At which biaxial strain in the (001) plane does the volume per atom of FeNiB2 (Pmn2_1) reach 7.635 Å³, within 0.020 Å³? This was determined with PBEsol calculations in VASP 6.6.1. Only the settings -1, 0, +1 and +2 % were accessible in the calculations.

The first run, at +2 %, gives 7.877 Å³. So far the result is too high, and stretching a crystal usually gives it more volume. The search therefore moves to 0 %, where the value is 7.689 Å³.

The linear estimate based on the last two runs is about −0.6 %. Running at the nearest available setting, −1 %, yields 7.600 Å³. No available setting meets the target. Between the neighbouring settings −1 % and 0 % the results bracket 7.635 Å³, but both lie outside the tolerance. Linear interpolation gives about −0.6 % for the target, and the closest result is that of −1 %, at 7.600 Å³.